At which strain along [100] under uniaxial stress does the uniaxial stress of BaFe2S4 (I4/m) reach 0.5 GPa, within 0.1 GPa? We answer this with calculations using PBE in GPAW 26.7.0. Only the settings -2, -1, +1 and +2 % can be used for the runs, so we have to pick from this list.

At -2 %, the first calculation gives -0.6 GPa. So far the value is too low. Here some physics helps: more stretching needs more tensile stress. Following that, we try +1 % and get 0.2 GPa. With a straight line through the two latest results, we expect the target near +2.1 %. The nearest setting we have is +2 %, and there we get 0.5 GPa. That is close enough to the target of 0.5 GPa, so the search stops here after three runs.

The runs described so far are gathered in the table below, from first to last.

| strain (%) | uniaxial stress (GPa) |
|---|---|
| -2 | -0.6 |
| 1 | 0.2 |
| 2 | 0.5 |